## Finding the share of Ir replaced by Ru at which Ir (fcc) reaches a target transverse speed of sound

Calculations with PET-OMAD-S in UPET 0.3.1 are used to determine the share of Ir replaced by Ru at which the transverse speed of sound of Ir (fcc) equals 3.611 km/s, within a tolerance of 0.030 km/s. Runs are available at 0, 25, 50, 75 and 100 % and at no other settings.

The run at 0 % serves as a starting point and gives 3.382 km/s. An extreme setting was tried first. Its result falls short of the target, which leaves settings on one side only. Next: 25 %, with 3.601 km/s. Since this is within the tolerance, the search is complete.